Our goal is a mean nearest-neighbour distance of 2.308 Å, within 0.030 Å, among 13 crystals of space group P-6m2. We run PET-OMAD-S in UPET 0.3.1 on one candidate at a time.

The table below lists the mean atomic mass of each candidate, which is already known.

```
candidate,mean atomic mass (u)
ZrTaCu2,100
Sc7GaN8,31
Fe2SeS,56
Ti6InPb,76
GaAlN2,31
CaMg14W,35
HfTi3,81
LiHfGa,85
TiMoSiGe,61
MgCdAsCl,62
La2Ru6Si3Ge,87
VCrMo2N4,44
LaYSc2O6,41
```

Within crystals of space group P-6m2, earlier results link the two properties. Crystals with a higher mean atomic mass mostly have a larger mean nearest-neighbour distance, and we pick the next candidate with this in mind. Our first candidate, VCrMo2N4, gives a mean nearest-neighbour distance of 2.059 Å. That is too low, so we move to a crystal with a higher mean atomic mass: TiMoSiGe, at 61 u. It gives 2.561 Å. Fitting a straight line to the last two results gives a mean atomic mass of about 52 u. The best match left is Fe2SeS (56 u), which comes out at 2.309 Å. That matches the target within the tolerance, and the search ends with this crystal.